In this exercise, we look for the biaxial strain in the (010) plane at which TaFePb2O6 (Pmm2) has a maximum atomic spin moment of 3.44 μB, to within 0.01 μB. The calculations use PBE in GPAW. You can only run the calculation at the following settings: -2, -1, 0, +1 and +2 %.

The calculation at 0 % comes out at 3.66 μB. The value lies above the target, and one run alone does not show the direction. So we also calculate at −1 % and get 3.55 μB. A straight line through the last two runs reaches the target at about −2.0 %. The nearest available setting is −2 %, which gives 3.43 μB. The run at −2 % gives 3.43 μB and so meets the target. We needed three runs to get here.